The aim is to find, among 16 point defects in crystals that contain nitrogen, a crystal whose defect formation energy comes to 1.502 eV within 0.300 eV. The defect formation energy of one candidate at a time is calculated with PET-OMAD-S in UPET.

Values of the outward shift of the neighbours for all candidates, taken from earlier calculations, appear in the following table.

| candidate | crystal structure | defect | mean outward shift of neighbours (Å) |
|---|---|---|---|
| Ga6AsP2N3 | Cm | Ga vacancy (site 1 of 6), cell of 23 atoms | -0.36 |
| ZrHfCN | R3m | N vacancy, cell of 27 atoms | 0.06 |
| In2PN | P3m1 | N vacancy, cell of 35 atoms | 0.04 |
| Hf2CN | R-3m | N vacancy, cell of 31 atoms | 0.03 |
| Hf4CN3 | R-3m | Hf vacancy (next to 6 N), cell of 31 atoms | 0.09 |
| ZrTiN2 | R-3m | Ti-on-Zr antisite, cell of 28 atoms | -0.06 |
| HfTi3C2N2 | Pmmm | Hf vacancy, cell of 31 atoms | 0.02 |
| In4P3N | P-43m | P-on-In antisite, cell of 32 atoms | -0.04 |
| Zr4C3N | Pm-3m | Zr vacancy (next to 4 C and 2 N), cell of 31 atoms | 0.10 |
| TaNb3N4 | P-6m2 | Ta-on-Nb antisite (site 2 of 2), cell of 32 atoms | -0.01 |
| Zr3TiN4 | Pmmm | Ti vacancy, cell of 31 atoms | 0.10 |
| ZrN | NiAs type | Zr vacancy, +0.8% biaxial strain in the (0001) plane, cell of 35 atoms | 0.13 |
| YSc2N3 | P-3m1 | Y vacancy, cell of 23 atoms | 0.13 |
| HfTiN2 | P4/mmm | Ti vacancy, cell of 31 atoms | 0.08 |
| MoN | P6_3mc | Mo vacancy (site 2 of 2), cell of 31 atoms | 0.00 |
| Zr4HfCN4 | R-3m | Zr vacancy (next to 6 N), cell of 29 atoms | 0.10 |

The choice of candidates followed a trend seen in earlier results for point defects in crystals that contain nitrogen, where a larger outward shift of the neighbours mostly comes with a higher defect formation energy.

1. A first calculation, for the Ti vacancy in HfTiN2, returns 2.730 eV.
2. Since the value lies above the target, the search moves to a smaller outward shift of the neighbours and takes the N vacancy in Hf2CN (0.03 Å), which yields 3.936 eV.
3. Contrary to the rule of thumb, the N vacancy in Hf2CN took the value further from the target. The outward shift of the neighbours evidently does not decide the outcome by itself, and the search goes on. Since the value lies above the target, the search moves to a smaller outward shift of the neighbours and takes the Ti-on-Zr antisite in ZrTiN2 (-0.06 Å), which yields 0.102 eV.
4. Drawing a straight line through the two most recent results places the target near an outward shift of the neighbours of -0.03 Å. The nearest remaining candidate is the P-on-In antisite in In4P3N (-0.04 Å), which yields 1.322 eV.

This crystal is therefore the one the search was looking for, found after four runs.